Among 12 crystals of space group P3m1, we are looking for a density of 9.267 g/cm³, within 0.300 g/cm³, calculating one candidate after another with MACE-MPA-0 in MACE 0.3.16.

The mean atomic mass is already known for every candidate and is listed below.

| candidate | mean atomic mass (u) |
|---|---|
| HfTi2SnO8 | 43.41 |
| SiSn3C2 | 68.04 |
| Zn3HgO4 | 57.59 |
| ZnS | 48.72 |
| Ge2C | 52.42 |
| MgHfN2 | 57.70 |
| In3Cu2Au4Pd3 | 131.56 |
| Ni5Pt3Si4 | 82.59 |
| Si3Sn | 50.74 |
| Sc3In3B2N8 | 38.31 |
| AlGa2PN2 | 37.57 |
| ZrHfNbPb3O9 | 75.21 |

Among crystals of space group P3m1, a higher mean atomic mass has mostly gone with a higher density in earlier results, so that is our guide here.

1. The first candidate is Ni5Pt3Si4, and it gives 10.839 g/cm³.
2. The result is above the target, so the next pick has a lower mean atomic mass. That is SiSn3C2, with 68.04 u, and it gives 5.942 g/cm³.
3. A straight line through the last two results puts the target at a mean atomic mass of about 77.92 u. Of the candidates left, ZrHfNbPb3O9 comes closest, with 75.21 u, and it gives 8.447 g/cm³.

After three runs, we have not found the crystal we were looking for. The results and the search rule point to a mean atomic mass between 75.21 u and 82.59 u, aiming at 9.267 g/cm³, yet no candidate left to try has a value there. Of everything computed, ZrHfNbPb3O9 came closest with 8.447 g/cm³.